## Which biaxial strain in the (100) plane gives GeO2 (rutile) the wanted band gap

The question was at which biaxial strain in the (100) plane the band gap of GeO2 (rutile) reached 1.28 eV, within 0.02 eV. We answered it with RPBE+D3 calculations in PySCF. We did not relax the structures here. That had been done earlier with PBE. The answer had to come from runs at -1, 0, +1 and +2 %. Those were the only settings allowed.

A first run at 0 % came out at 1.08 eV. The value lay below the target. One run could not tell us which way to move. At +1 %, we got 0.94 eV. The linear estimate from the last two runs was about -1.4 %. The nearest setting we could use was -1 %. There the value was 1.28 eV. This was within the tolerance. The search stopped.

All runs described above are collected here, in the order in which they were done.

| strain (%) | band gap (eV) |
|---|---|
| 0 | 1.08 |
| 1 | 0.94 |
| -1 | 1.28 |